This section looks for a crystal among 13 crystals that contain aluminium whose elastic constant C11 is 96 GPa, within 5 GPa. Candidates are calculated one after another with EAM in LAMMPS.

The table below lists the volume per atom of each candidate, taken from earlier calculations.

\begin{tabular}{lrr}
\hline
candidate & structure & volume per atom (Å³) \\
\hline
Al2CuPt2 & P3m1 & 15.5 \\
Ti2Al2Cu & R3m & 16.4 \\
AlFeCo3Pd3 & P-4m2 & 13.3 \\
Al2CoNi & I4/mmm & 11.5 \\
AlCu2Ag & R-3m & 14.6 \\
Al2CuAg2 & R3m & 16.0 \\
TiAlCu2 & P4/mmm & 14.6 \\
Ti2AlCu & P4/mmm & 16.0 \\
AlCoAg & half-Heusler & 17.5 \\
AlCu8 & I4/mmm & 12.0 \\
TiAlAg & P3m1 & 17.4 \\
Al3Cu3Ag & R3m & 14.9 \\
Al4Pt & I4/m & 15.5 \\
\hline
\end{tabular}

The choice of candidates follows a pattern seen in earlier results for crystals that contain aluminium: a larger volume per atom mostly comes with a lower elastic constant C11. The search begins with AlCu2Ag, which gives 136 GPa. That is too high, so a crystal with a larger volume per atom comes next: Al2CuAg2, with 16.0 Å³. It gives 163 GPa. The result for Al2CuAg2 moved away from the target, against the rule of thumb, so volume per atom is not all that counts. The search goes on. With the result too high, TiAlAg follows, having a larger volume per atom of 17.4 Å³. It gives 135 GPa. With the result too high, AlCoAg follows, having a larger volume per atom of 17.5 Å³. It gives 93 GPa. Here the search is complete. This is the crystal that matches 96 GPa.